This search looks for the pressure giving La (hcp) a volume per atom of 33.057 Å³, with a tolerance of 0.400 Å³. Each run is an r2SCAN calculation in VASP. We can run at 0, 2, 4 and 8 GPa and at no other settings.

We begin at 0 GPa, which gives 38.059 Å³. 4 GPa was chosen next because pressure lowers the volume per atom and the last value was too high. It comes out at 32.854 Å³.

Inside the tolerance, so no further runs are needed. Two runs in all. If one interpolates between the runs, the setting for exactly 33.057 Å³ comes out near 3.84 GPa.